Finding the biaxial strain in the (10-10) plane that gives ZnCdSn2O6 (R3) a chosen volume per atom

The goal is to find the biaxial strain in the (10-10) plane that gives ZnCdSn2O6 (R3) a volume per atom of 12.19 Å³, within 0.02 Å³. Calculations with PBEsol in VASP 6.6.1 are used for this. We were limited to runs at 0, +1, +2 and +3 %.

The first calculation is at +3 %. The result is 12.64 Å³.

So far the result is too high. Since stretching a crystal usually gives it more volume, the next setting should be +1 %. The run with +1 % gives 12.34 Å³.

I drew a straight line through the last two results. It meets the target at about 0.0 %. The nearest setting is 0 %, which gives 12.20 Å³.

The result matches 12.19 Å³ within the tolerance. So the search stops after three runs.